For Ti3Al2Co2 (C2/m), the biaxial strain in the (001) plane is varied until the mean nearest-neighbour distance equals 2.4870 Å within 0.0020 Å. Each run is a PBEsol calculation in Quantum ESPRESSO. Calculations can be carried out for -1.5, -0.75, 0, +0.75 and +1.5 % only, and at no other setting.

At 0 %, the first result is 2.5055 Å. Stretching a crystal usually moves its atoms apart. With the value too high, this points to -1.5 % as the next setting. Result: 2.4875 Å. This satisfies the tolerance, so no further runs are needed. Total: two runs.